Finding the pressure that gives KLiH2S2 (P-4m2) a chosen density

At which pressure does the density of KLiH2S2 (P-4m2) reach 1.974 g/cm³, within 0.040 g/cm³? We answer this with PET-OMAD-S calculations in UPET 0.3.1. The calculations cover only the settings 0, 4, 8, 12 and 16 GPa.

The search opens with a run at 0 GPa. It yields 1.592 g/cm³. So far the value is too low. Given that pressure raises the density, the search turns to 4 GPa, where the calculation yields 1.954 g/cm³. Here the result reaches the target of 1.974 g/cm³ within the tolerance, and the search ends.